We seek the share of Li replaced by K at which Li2O (antifluorite) has a band gap of 2.09 eV, to within 0.03 eV, and determine it with LAK calculations in VASP. All crystal structures were first relaxed with a different method, namely HSE06, and then used in these calculations. Only a discrete set of settings can be examined here, namely 0, 12.5, 62.5, 87.5 and 100 %.

At 62.5 %, the starting point, the result is 2.59 eV. The value is too high. Since one run alone does not show which way to go, we make a second at 87.5 %, which gives 2.17 eV. The step was in the right direction but too short. A run further on, at 100 %, gives 2.09 eV. This lies within the tolerance of the target, so the search ends after three runs.